At which pressure does the density of Sb2CO5 (Imm2) reach 5.558 g/cm³, within 0.010 g/cm³? I ran LDA calculations in SIESTA to find out. The runs are limited to the following settings: 0, 1.5, 3 and 4.5 GPa.

Run 1 at 1.5 GPa comes out at 5.646 g/cm³.

The value so far is too high. Since pressure raises the density, the next run goes to 0 GPa, which gives 5.563 g/cm³. Good enough. The search ends here, after two runs in total.